Which biaxial strain in its plane gives HfTeS (single layer) the wanted maximum zone-centre phonon frequency without LO shift

The task was to set the biaxial strain in its plane so that HfTeS (single layer) had a maximum zone-centre phonon frequency without LO shift of 298.5 cm⁻¹, within 0.7 cm⁻¹. Calculations with PBEsol in SIESTA answered it. We could run the calculations at -1, -0.5, 0, +0.5 and +1 % and at no other settings.

First we tried 0 %. That gave 295.4 cm⁻¹. This was too low. With one run only, the direction was unknown. A run at +0.5 % gave 291.4 cm⁻¹. From the last two runs, a straight line gave about −0.39 %. We took −0.5 %, the closest available. It gave 298.9 cm⁻¹. That met the tolerance. The search was over after three runs.